Which of 12 selenium-doped crystals has a substitution energy of 4.10 eV, within 0.20 eV? The substitution energy is calculated for one candidate at a time, with PBEsol in the unnamed code.

The distance to the site's neighbours of each candidate, known from earlier calculations, is listed in the following table.

| candidate | crystal structure | defect | mean distance to neighbours (Å) |
|---|---|---|---|
| AuSnSb | P2_13 | Se-doped, cell of 24 atoms | 2.73 |
| Sc2O3 | C2/m | Se-doped, cell of 45 atoms | 2.50 |
| In2FeS4 | spinel | Se-doped, cell of 28 atoms | 2.39 |
| SnPbTe2 | R-3m | Se-doped, cell of 28 atoms | 3.07 |
| ZnI2 | – | Se-doped, sheet, cell of 36 atoms | 2.39 |
| RbCd4As3 | R-3m | Se-doped, cell of 32 atoms | 2.98 |
| Ti2InN | P6_3/mmc | Se-doped, cell of 32 atoms | 2.34 |
| CN | Pnnm | Se-doped, cell of 64 atoms | 1.92 |
| MgCN2 | R-3m | Se-doped, cell of 64 atoms | 1.72 |
| InSb | Cmcm | Se-doped, cell of 24 atoms | 2.98 |
| KNbO3 | P4mm | Se-doped, cell of 40 atoms | 2.41 |
| Cu2GeS3 | Imm2 | Se-doped, cell of 30 atoms | 2.37 |

For selenium-doped crystals, earlier results indicate that the substitution energy mostly falls as the distance to the site's neighbours rises. Candidates were therefore chosen on this basis.

First, Se-doped InSb is calculated, giving a substitution energy of −0.77 eV. A crystal with a smaller distance to the site's neighbours is required, as the last value is too low. Se-doped Ti2InN, whose distance to the site's neighbours is 2.34 Å, yields 4.01 eV. Se-doped Ti2InN meets the target with 4.01 eV, after two runs.